The mean nearest-neighbour distance of crystals of space group Pm that contain arsenic and the search for a target value

This section describes a search among 11 crystals of space group Pm that contain arsenic for a mean nearest-neighbour distance of 2.780 Å, allowing 0.020 Å. Candidates are calculated one at a time with PET-OMat-S in UPET.

As a guide, the following table lists the known mean atomic mass of each candidate.

| candidate | mean atomic mass (u) |
|---|---|
| In8As3N5 | 76 |
| GaSbAsN | 70 |
| AlIn7Sb7As | 110 |
| In3BAs4 | 82 |
| Fe3NiSbAs7 | 73 |
| In6SbAsP4 | 84 |
| Al4AsPN2 | 30 |
| Al4Ga2Sb3AsP2 | 62 |
| Al5GaSb4AsP | 66 |
| AlGa3SbAs3 | 73 |
| AlIn3AsN3 | 61 |

For crystals of space group Pm that contain arsenic, earlier results indicate that the mean nearest-neighbour distance is mostly larger where the mean atomic mass is higher. The choice of candidates follows this trend. For In8As3N5, the first candidate, the calculation yields 2.283 Å. This is too low, so the next candidate should have a higher mean atomic mass. We take AlIn7Sb7As, with a mean atomic mass of 110 u, and obtain 2.782 Å. Since the result falls within the tolerance, the search ends with this crystal.